# Tuning the product of resistivity and mean free path of Ti (hcp) by pressure

This search looks for the pressure giving Ti (hcp) a product of resistivity and mean free path of 11.12 ×10⁻¹⁶ Ω m², with a tolerance of 0.01 ×10⁻¹⁶ Ω m². Each run is a PBEsol calculation in the unnamed code. We can run at 0, 1.5, 3 and 4.5 GPa and at no other settings.

The first run, at 0 GPa, gives 11.35 ×10⁻¹⁶ Ω m². Value too high on the first run, at the limit of the range. With only one side left to try, 3 GPa is the obvious next step. It returns 11.12 ×10⁻¹⁶ Ω m². This meets the target of 11.12 ×10⁻¹⁶ Ω m² to within the tolerance, and the search ends.